ZnS (wurtzite): biaxial strain in the (11-20) plane required for a given band gap

Objective: a band gap of 2.50 eV ± 0.01 eV for ZnS (wurtzite), reached by adjusting the biaxial strain in the (11-20) plane. Method: PBE+D3, run in SIESTA. Runs can only be made at the following settings: -3.6, -2.4, -1.2 and 0 %.

The initial calculation is made at −3.6 % and returns 2.55 eV. With −2.4 %, the next run gives 2.54 eV. This follows from the first run, which used the outermost setting and returned a value that was too high, so only one side of the range was left to search. The change was in the right direction but too small, so −1.2 % is run next and gives 2.51 eV. This agrees with the target within tolerance, which ends the search.